At which biaxial strain in the (001) plane does the volume per atom of FeNi (P4/mmm) reach 10.82 Å³? We allow a tolerance of 0.01 Å³ and find the answer with PBEsol calculations in VASP. We cannot choose any setting we like here. The only ones we can run are -1, -0.5, 0, +0.5 and +1 %.

To start, we run the calculation at +1 %. It gives 10.87 Å³. The value so far is too high. We know that stretching a crystal usually gives it more volume, so the next setting should lie on the side this points to. We try 0 %, which gives 10.76 Å³. A straight line through the last two runs reaches the target at about +0.55 %. The nearest setting available is +0.5 %, and it gives 10.82 Å³. Because this is within the tolerance, the search is finished after three runs.